# Selection among crystals that contain molybdenum of a crystal with a prescribed density

Among 11 crystals that contain molybdenum, a crystal is sought whose density is 6.235 g/cm³, to within 0.100 g/cm³. For this purpose the density is calculated candidate by candidate with r2SCAN+D3(BJ) using VASP.

The mean atomic mass of each candidate is already known and is listed in the table below.

```
candidate	mean atomic mass (u)
VReMo2S8 (Pmm2)	57
TiMoS4 (R3m)	45
WMo3Se7S (Cm)	88
ReMo3Se3S5 (P3m1)	73
W2Mo2TeSe4S3 (Pm)	92
W3MoTe4Se4 (Cm)	123
WMoS4 (P-6m2)	68
W3MoTe2Se2S4 (Pm)	99
HfW2MoSe8 (P1)	106
MoO2 (Fd-3m)	43
Mo2Se3S (Imm2)	77
```

The choice is guided by a trend seen in earlier results for crystals that contain molybdenum: among them, a higher mean atomic mass mostly goes with a higher density. The calculation is first performed for TiMoS4, yielding a density of 4.115 g/cm³. Since the value falls short of the target, a candidate with a higher mean atomic mass is chosen, namely WMo3Se7S (88 u). The calculation yields 7.247 g/cm³. A linear estimate from the last two results puts the target at a mean atomic mass of about 74 u. The closest remaining candidate is ReMo3Se3S5 (73 u), for which 6.456 g/cm³ is obtained. If the last two results are joined by a straight line, the target corresponds to a mean atomic mass of about 69 u. Among the remaining crystals, WMoS4, at 68 u, lies nearest. It yields 6.304 g/cm³. Since this value lies within the tolerance, the crystal is identified as the one that was sought, four runs having been made in all.